Candidate by candidate, rSCAN calculations in GPAW 26.7.0 test 11 crystals that contain zinc for a band gap within 0.080 eV of 1.585 eV.

The following table collects the formation energy of each candidate, as known from earlier calculations.

```
candidate       structure  formation energy (eV/atom)
ZnAlGaSiAs4           I-4                     -0.4129
MgZnS2               P3m1                     -1.3226
ZnAlAu       half-Heusler                     -0.2964
NaLiZn3Te4          P-43m                     -0.6452
ZnO             rock salt                     -1.5232
MgZn2O3              P3m1                     -2.0394
Zn2Pt        antifluorite                     -0.3835
MgZn2Se3             P3m1                     -1.0420
Na2Zn3Te4           P-43m                     -0.5730
ZnHgS2               P3m1                     -0.5950
ZnAlCo       half-Heusler                      0.0776
```

In earlier results for crystals that contain zinc, candidates whose formation energy is higher mostly have a band gap that is smaller. This guides which one the search tries.

We begin with ZnAlCo, which gives 0.000 eV. That is too low, so we pick a crystal with a lower formation energy: MgZn2Se3, with -1.0420 eV/atom. It gives 2.095 eV. A linear estimate from the last two results points to a formation energy near -0.7694 eV/atom. The closest candidate left is NaLiZn3Te4, at -0.6452 eV/atom, which yields 1.728 eV. On a straight line, the target sits at a formation energy around -0.4906 eV/atom. We pick ZnAlGaSiAs4, whose formation energy of -0.4129 eV/atom comes closest, and obtain 1.595 eV. This is the crystal the search is after, found after four runs.